Goal: the share of F replaced by H at which KF (rock salt) has a volume per atom of 21.640 Å³, within 0.200 Å³. Calculations with PBEsol in Quantum ESPRESSO 7.5. Choice of setting is restricted to 0, 25, 50, 75 and 100 %.

At 75 % the result is 20.500 Å³. The result is too low. To find the direction, a run at 50 % follows: 19.644 Å³.

The last step moved away from the target, so 100 %, on the other side, is tried. It gives 21.652 Å³. The target of 21.640 Å³ is met within tolerance, so the search stops here.